The question is at which strain along [110] under uniaxial stress the volume per atom of ReTeS (F-43m) reaches 21.22 Å³, within 0.03 Å³. I answer it with PET-OMAD-S calculations in UPET. I can run the calculations at -3, -1.5, 0, +1.5 and +3 % and at no other settings.

The first run, at 0 %, gives 21.09 Å³.

At this point the result is too low, and stretching a crystal usually gives it more volume. That points to +1.5 %, and the run there gives 21.21 Å³.

That is within the tolerance, and the search stops here.